Selection of a crystal by longitudinal speed of sound from crystals of space group Amm2

The aim was to find which of 14 crystals of space group Amm2 had a longitudinal speed of sound of 4.480 km/s, within 0.100 km/s. The longitudinal speed of sound was calculated with MACE-MPA-0 in MACE 0.3.16, one candidate at a time. The following table gives the volume per atom of the candidates, as found in earlier calculations.

\begin{tabular}{lr}
\hline
candidate & volume per atom (Å³) \\
\hline
Ge3SnPb3C & 27.6 \\
Cs2Y2Hg2SeS5 & 30.7 \\
KScSn2O6 & 13.9 \\
NaBSe2 & 25.4 \\
TiTaAl3Co & 15.1 \\
Ga3InAsN3 & 15.3 \\
Al3GaSb2As2 & 26.5 \\
TaV2CN2 & 9.7 \\
AlGa3Sb3As & 28.2 \\
La3Rh3Sn2Sb & 23.3 \\
IrWO5 & 13.7 \\
MgCdS2O8 & 12.5 \\
GaIn3SbAs3 & 29.9 \\
Mg2ZnCuO4 & 12.7 \\
\hline
\end{tabular}

Earlier results for crystals of space group Amm2 had shown that those with a larger volume per atom mostly had a lower longitudinal speed of sound. This guided the choice of candidates.

1. The first candidate was Mg2ZnCuO4, with a longitudinal speed of sound of 6.032 km/s.
2. Since the value was above the target, the search moved to a larger volume per atom with La3Rh3Sn2Sb, at 23.3 Å³, which gave 4.022 km/s.
3. This was too low, so a crystal with a smaller volume per atom came next: Ga3InAsN3, with 15.3 Å³. It gave 4.834 km/s.

The search was stopped at this point. Judged by the results and by the rule behind the search, the crystal sought should have had a volume per atom from 15.3 Å³ to 23.3 Å³. None of the untried candidates lay within these bounds. The closest value recorded, 4.834 km/s, belonged to Ga3InAsN3.